### Finding the biaxial strain in the (0001) plane that gives ScAl2GaO6 (R3) a target volume per atom

Runs with PBEsol in SIESTA are to find the biaxial strain in the (0001) plane at which the volume per atom of ScAl2GaO6 (R3) is 10.24 Å³, within 0.03 Å³. Settings other than 0, +1.5, +3 and +4.5 % cannot be run.

Start at 0 %, giving 9.67 Å³. Stretching a crystal usually gives it more volume. With the value too low, this points to +1.5 %, which gives 9.85 Å³.

A straight line through the last two runs reaches the target near +4.8 %. The nearest available setting is +4.5 %, which gives 10.24 Å³. This lies within tolerance. No further runs are needed.